Among 13 crystals of space group P2, a crystal is sought whose mean nearest-neighbour distance lies within 0.020 Å of 2.009 Å. The mean nearest-neighbour distance is obtained candidate by candidate from PBE calculations in VASP.

The table below gives the known mean atomic mass for every candidate.

| candidate | mean atomic mass (u) |
|---|---|
| ScCuW2O8 | 50.3 |
| Na6BiSbO8 | 37.3 |
| HfTi3O8 | 37.5 |
| ZrHfGe2Se8 | 87.2 |
| Li2ZnGe2O6 | 29.1 |
| ZrHfTiWSi8 | 60.5 |
| SiGeTeS3 | 54.1 |
| SiGePbS6 | 55.6 |
| LuYTa2O8 | 62.8 |
| Ta2SiGe2PbC2 | 95.8 |
| TiSiSe4 | 65.3 |
| HfTiMo2O8 | 45.5 |
| AlCuMo2Se8 | 76.2 |

Among crystals of space group P2, earlier results indicate that a higher mean atomic mass mostly goes with a larger mean nearest-neighbour distance. The selection of candidates is guided accordingly.

The first candidate is AlCuMo2Se8, whose mean nearest-neighbour distance comes out as 2.461 Å.

The last result is too high, so a crystal with a lower mean atomic mass was taken next: HfTi3O8, with a mean atomic mass of 37.5 u. It gave 1.905 Å.

A straight line through the last two results places the target at a mean atomic mass of about 44.7 u. Of the remaining candidates, HfTiMo2O8 comes nearest, at 45.5 u, and it gave 2.001 Å.

This crystal meets the requirement, and the search is accordingly closed.